Let's find which of 10 crystals that contain gallium reaches an estimated Vickers hardness of 4.25 GPa, within 0.10 GPa. The estimated Vickers hardness of each candidate comes from SevenNet-0 in SevenNet, one at a time.

Each candidate's bulk modulus is already known from earlier calculations, and the table shows them.

```
candidate    structure  bulk modulus (GPa)
Ga5AsP4          I-4m2                70.1
Al2Ga4As3P3         Cm                71.3
AlGa2SbP2         P3m1                65.2
Al2Ga3InSb6       P3m1                42.3
GaIn6P7            R3m                57.5
AlGaInSb3           Cm                40.8
Al3GaAs2P2          Pm                77.8
GaIn4As5          Imm2                43.4
GaIn4Sb4As        Imm2                37.7
Ga4As3P           Amm2                63.7
```

We can lean on what is known for crystals that contain gallium. There, those with a higher bulk modulus have mostly shown a higher estimated Vickers hardness, and this guides the choice. We start with Al2Ga3InSb6, and its estimated Vickers hardness comes out at 2.28 GPa. The value is below the target, so we move to AlGa2SbP2, with its higher bulk modulus of 65.2 GPa. It gives 3.65 GPa. A straight line through the last two results puts the target at a bulk modulus of about 75.2 GPa. Of the crystals left, Al3GaAs2P2 comes nearest with 77.8 GPa, and it gives 5.24 GPa. A linear estimate from the last two results points to a bulk modulus of roughly 70.0 GPa. So we take Ga5AsP4, whose bulk modulus is 70.1 GPa, and get 4.33 GPa. That is within the tolerance, so this crystal is the one we were looking for, found after four runs.